At which strain along [0001] under uniaxial stress does the volume per atom of Al2O3 (R-3) come to 9.128 Å³? The tolerance is 0.010 Å³. Runs are done with MACE-MPA-0+D3(BJ) in MACE 0.3.16. Calculations can be done for -1, 0, +1 and +2 % and for no other settings.

At 0 %, the first calculation gives 8.994 Å³. Current value: too low. Since stretching a crystal usually gives it more volume, the search moves toward +2 %. The run at +2 % gives 9.133 Å³. The target was 9.128 Å³. This result is within the tolerance. No further runs are needed. Interpolation between the runs puts exactly 9.128 Å³ at about +1.93 %.